Sequential PW91 calculations in SIESTA are used to identify, among 14 crystals of the CsCl type, a crystal with a Fermi velocity of 8.422 ×10⁵ m/s within 0.400 ×10⁵ m/s.

For each candidate, the mean nearest-neighbour distance is available from earlier calculations and is given in the table below.

| candidate | mean nearest-neighbour distance (Å) |
|---|---|
| MgAg | 2.8786 |
| TiAu | 2.8313 |
| AlRu | 2.6100 |
| LiAg | 2.7315 |
| TiPd | 2.7482 |
| CaIn | 3.3605 |
| FePd | 2.6435 |
| MnZn | 2.5875 |
| IrSi | 2.6088 |
| FePt | 2.6586 |
| AlCo | 2.4752 |
| PdSi | 2.6703 |
| InPd | 2.8751 |
| LiHg | 2.8239 |

For crystals of the CsCl type, a higher Fermi velocity is mostly found together with a larger mean nearest-neighbour distance, according to earlier results. Candidates are chosen accordingly.

The first candidate, LiHg, gives a Fermi velocity of 12.129 ×10⁵ m/s.

This is above the target, so the next candidate has a smaller mean nearest-neighbour distance: AlRu, with a mean nearest-neighbour distance of 2.6100 Å. It gives 5.427 ×10⁵ m/s.

A straight line through the last two results places the target at a mean nearest-neighbour distance of about 2.7056 Å. The closest remaining candidate is LiAg (2.7315 Å), which gives 10.266 ×10⁵ m/s.

The last two points, taken as linear, give a mean nearest-neighbour distance of about 2.6852 Å for the target. The nearest remaining candidate, PdSi with 2.6703 Å, gives 8.471 ×10⁵ m/s.

The target of 8.422 ×10⁵ m/s is met by PdSi, with 8.471 ×10⁵ m/s, after four runs in total.